Volume per atom of Ti2V2WC5 (R3m) as a function of biaxial strain in the (0001) plane

The runs below seek the biaxial strain in the (0001) plane at which Ti2V2WC5 (R3m) has a volume per atom of 10.081 Å³, within 0.020 Å³. All of them were carried out with PBE in VASP. Because runs are possible only at 0, +0.8, +1.6 and +2.4 %, any setting outside this list lies beyond what the data set can address.

A first calculation at +0.8 % returns 9.870 Å³.

The result up to here was too low. Given that stretching a crystal usually gives it more volume, the appropriate next setting was +2.4 %, and it gave 10.084 Å³.

This meets the target of 10.081 Å³ within the tolerance, and the search stopped after two runs in total.

Between the runs, exactly 10.081 Å³ would correspond to about +2.378 %, as estimated by interpolation.